Screening crystals of three elements for a target estimated Vickers hardness

We look for a crystal with an estimated Vickers hardness of 5.85 GPa, within 0.50 GPa, among 10 crystals of three elements. Each candidate is calculated separately with PET-OMat-S, using UPET.

The mean nearest-neighbour distance of each candidate is already known from earlier calculations and is listed in the table below.

| candidate | mean nearest-neighbour distance (Å) |
|---|---|
| B4PN3 (P3m1) | 1.62 |
| In4AsP3 (Cm) | 2.59 |
| AlBAs2 (P3m1) | 2.21 |
| Al2AsP (P-4m2) | 2.42 |
| Al4GaAs5 (R3m) | 2.48 |
| Al4InSb5 (Imm2) | 2.71 |
| Al6SbP5 (P3m1) | 2.41 |
| Si8GeSn3 (P1) | 2.42 |
| Al4GaN5 (R3m) | 1.91 |
| Ga4SbAs3 (Pmm2) | 2.52 |

In earlier results for crystals of three elements, candidates with a larger mean nearest-neighbour distance have mostly had a lower estimated Vickers hardness. This is used here to narrow the choice. We begin with In4AsP3, for which the calculation gives 4.46 GPa. To raise the value toward the target, we move to a smaller mean nearest-neighbour distance with Al4GaAs5, whose mean nearest-neighbour distance is 2.48 Å. Its result is 6.03 GPa. Its result matches the target of 5.85 GPa within the tolerance, so the search stops after two runs with this crystal.